## Pressure and the volume per atom of NbAl3 (I4/mmm)

The task is to find the pressure that brings the volume per atom of NbAl3 (I4/mmm) to 15.141 Å³. A deviation of up to 0.070 Å³ is accepted. We use PBEsol in VASP 6.6.1. Only the settings 0, 5, 10 and 15 GPa are available for runs.

First, a run at 15 GPa. It gives 14.260 Å³.
The value so far is too low. It is known that pressure lowers the volume per atom. The next run therefore used 5 GPa and gave 15.115 Å³.
This matches the target within the tolerance, so the search ends after two runs.